# The biaxial strain in the (001) plane at which CaCdCo4O8 (F-43m) attains a given in-plane stress

At what biaxial strain in the (001) plane does the in-plane stress of CaCdCo4O8 (F-43m) come to 0.37 GPa, within 0.03 GPa? This is settled by calculations with SevenNet-0 in SevenNet 0.13.0. Calculations are available only at -2, -1, +1 and +2 %.

The first run, at +2 %, gives 0.44 GPa. The result is too high, and because more stretching needs more tensile stress, the search moves to -1 %, where the value is -0.42 GPa.

The results at -1 % and +2 % bracket the target. A run at +1 %, between the two, gives 0.27 GPa. The target of 0.37 GPa lies between the results for the neighbouring settings +1 % and +2 %, yet neither comes within the tolerance. The closer is +2 %, with 0.44 GPa, and a straight line between the two results reaches the target at about +1.6 %.